Crystals that contain lanthanum: locating a target mean nearest-neighbour distance

Among 15 crystals that contain lanthanum, the one sought has a mean nearest-neighbour distance of 2.55 Å, allowing 0.04 Å. Its mean nearest-neighbour distance is obtained candidate by candidate with r2SCAN in the unnamed code. The mean atomic mass of each candidate is already known:

| candidate | structure | mean atomic mass (u) |
|---|---|---|
| LaAu2Si2 | I4/mmm | 117.8 |
| LaRhO3 | Pnma | 58.0 |
| La2O3 | R-3c | 65.2 |
| LaRh3B2 | P6/mmm | 78.2 |
| LaTeF | P6_3mc | 95.2 |
| KLaHf2S6 | P4/mmm | 72.7 |
| LaRh2Si2 | I4/mmm | 80.2 |
| Li2La2GaIn11 | Fmm2 | 101.5 |
| LaAlSi | P-6m2 | 64.7 |
| LaAlGe | I4_1md | 79.5 |
| LaB6 | Pm-3m | 29.1 |
| LaZn2Re | P4/mmm | 114.0 |
| LiLa2MgAg4 | P4/mmm | 92.6 |
| La4Se3S | Pm-3m | 103.1 |
| LaAl2BiO6 | R32 | 49.8 |

Earlier results for crystals that contain lanthanum show that those with a higher mean atomic mass mostly have a larger mean nearest-neighbour distance. This guides the choice among the candidates.

1. For LaRhO3, the first candidate, the calculation gives 2.12 Å.
2. Since the result falls short of the target, LaRh2Si2 follows, its mean atomic mass being higher at 80.2 u. The result is 2.57 Å.

This crystal matches the target of 2.55 Å and is the one that was looked for. The search ends after two runs.